**Which of the crystals that contain magnesium has the wanted maximum zone-centre phonon frequency without LO shift**

Goal: among 10 crystals that contain magnesium, find one whose maximum zone-centre phonon frequency without LO shift is 372.50 cm⁻¹ within 10.00 cm⁻¹. Calculations use MACE-MPA-0 in MACE, one crystal at a time. Earlier calculations provide the following values of volume per atom for the candidates.

\begin{tabular}{lrr}
\hline
candidate & structure & volume per atom (Å³) \\
\hline
MgGeN2 & I-42d & 12.2 \\
MgSc2PbO6 & P-6m2 & 12.9 \\
MgAu2SiSe3S & Cm & 24.8 \\
LaYMgO4 & I4mm & 13.1 \\
Mg2ZnCoO4 & P4mm & 10.0 \\
MgCoGe2N4 & Cm & 12.9 \\
Y4MgP4O & P-43m & 21.7 \\
MgCd2GeO4 & P3m1 & 15.0 \\
Na2MgSn & P6\_3/mmc & 27.6 \\
Mg2Zn3CdO6 & Cm & 13.0 \\
\hline
\end{tabular}

Earlier results show a trend for crystals that contain magnesium. A larger volume per atom usually comes with a lower maximum zone-centre phonon frequency without LO shift. We choose candidates with this in mind. We start with Y4MgP4O, which gives 484.10 cm⁻¹. This is too high, so we pick a crystal with a larger volume per atom: MgAu2SiSe3S, at 24.8 Å³. It gives 378.06 cm⁻¹. That is the crystal we were after. The search ends.